**The pressure at which AlRh (CsCl type) reaches a target Fermi velocity**

We look for the pressure that brings the Fermi velocity of AlRh (CsCl type) to 6.09 ×10⁵ m/s within 0.01 ×10⁵ m/s, calculating with PBEsol in PySCF. Calculations are available only at the following settings: 0, 2.5, 5 and 7.5 GPa.

At 0 GPa, the starting point, the calculation gives 5.89 ×10⁵ m/s.

At the outer end of the range, the first run fell short of the target. This leaves one direction open, and the protocol continues with 5 GPa. The value obtained there is 6.09 ×10⁵ m/s.

The result lies close enough to the target of 6.09 ×10⁵ m/s, and the search stops after two runs.